The task: find the biaxial strain in the (001) plane at which MgSiAs2 (I-42d) has a volume per atom of 23.151 Å³, within 0.040 Å³. We use r2SCAN in the unnamed plane-wave code for each run. Keep the available settings in mind. They are -3, -1.5, 0, +1.5 and +3 %, and nothing in between.

The first run, at 0 %, gives 23.391 Å³.

The last value was too high. Since stretching a crystal usually gives it more volume, the right move is toward -1.5 %. The result there is 23.161 Å³.

The search ends here, after two runs, since this result meets the target within the tolerance.